This section looks for one among 11 crystals of two elements with a maximum zone-centre phonon frequency without LO shift of 144.36 cm⁻¹, within 20.00 cm⁻¹. Candidates are calculated one at a time with LAK in VASP.

The table below lists the volume per atom of each candidate. These values come from earlier calculations.

```
candidate    structure  volume per atom (Å³)
TaC          rock salt                 11.34
WMo               Cmmm                 16.24
GaAs       zinc blende                 23.85
InN           wurtzite                 16.17
ZnS        zinc blende                 20.44
CdS        zinc blende                 26.65
HgS        zinc blende                 27.64
CaS          rock salt                 23.56
TaB2            P6/mmm                  9.31
NbC          rock salt                 11.48
BaS          rock salt                 33.93
```

The choice is guided by earlier results. For crystals of two elements, those with a larger volume per atom mostly show a lower maximum zone-centre phonon frequency without LO shift. The first calculation is for ZnS. Its maximum zone-centre phonon frequency without LO shift is 271.95 cm⁻¹. The value is too high. So the search moves to a larger volume per atom. The next candidate is GaAs (23.85 Å³), which gives 259.44 cm⁻¹. This is too high. So the next candidate should have a larger volume per atom. It is HgS, with a volume per atom of 27.64 Å³. It gives 135.27 cm⁻¹. That matches the target. No further crystal needs to be checked.